The question is at which pressure the elastic constant C33 of ZnSe (wurtzite) reaches 140.6 GPa, within 1.0 GPa. Calculations with PET-OMAD-S in UPET 0.3.1 answer it. Runs are possible only at the following settings: 0, 1, 2, 3 and 4 GPa.

The search starts at 0 GPa. The result is 120.3 GPa. The first run used a setting at one end of the range. Its result was too low. Only settings on one side now remain. The next run uses 2 GPa. It gives 131.6 GPa.

A linear estimate from the last two runs gives about 3.6 GPa. The closest setting available is 4 GPa. The run there gives 140.8 GPa. This lies within the tolerance. The search ends after three runs.